Matching a wanted band gap within crystals of space group Fm-3m

The task is to find, among 9 crystals of space group Fm-3m, a crystal with a band gap of 2.5 eV to within 0.3 eV. Each candidate is calculated in turn with HSE06@PBE in GPAW. The crystal structures used here had been relaxed beforehand with a different method, PBE. The following table collects the mean atomic mass, which is known in advance for all candidates.

```
candidate	mean atomic mass (u)
LiLaSn2O6	47.93
KHf2BiO6	70.11
Cs2GeF6	50.27
Tl2SiF6	61.20
Cs2NaYF6	49.17
Sr2TaAlO6	47.92
Cs2InAgCl6	70.12
Ba2LaTaO6	69.05
Rb2SiF6	34.78
```

For crystals of space group Fm-3m, earlier results indicate that the band gap is mostly smaller where the mean atomic mass is higher, and the search made use of this.

The first candidate is Cs2GeF6, whose band gap comes out as 8.3 eV.

To bring the result down, we choose a crystal with a higher mean atomic mass, KHf2BiO6 at 70.11 u, which gives 2.3 eV.

The search thus ends with this crystal as the one that was sought.